### Searching crystals of space group I-42d for a set minimum direct gap

The task was to find, among 9 crystals of space group I-42d, one whose minimum direct gap was 1.6 eV within 0.1 eV. Candidates were calculated one at a time with r2SCAN in VASP 6.6.1.

The formation energy of each candidate was known from earlier calculations:

```
candidate  formation energy (eV/atom)
SnO2                           -1.429
Al2TeC                         -0.294
MgZnSe2                        -1.147
CdSnP2                         -0.170
ZnSiP2                         -0.402
ZnSnAs2                        -0.266
ZnBeO2                         -2.294
Mg2GeO4                        -2.527
ZnGeP2                         -0.286
```

Earlier results for crystals of space group I-42d showed that those with a higher formation energy mostly had a smaller minimum direct gap, and this guided the choice.

The first candidate was ZnSnAs2, with a minimum direct gap of 0.3 eV. This was too low, so the next candidate had a lower formation energy: MgZnSe2, at -1.147 eV/atom. It gave 2.6 eV. To bring the value down, we picked ZnSiP2, with a higher formation energy of -0.402 eV/atom, and obtained 1.6 eV. With this result the crystal was identified, and the search was complete.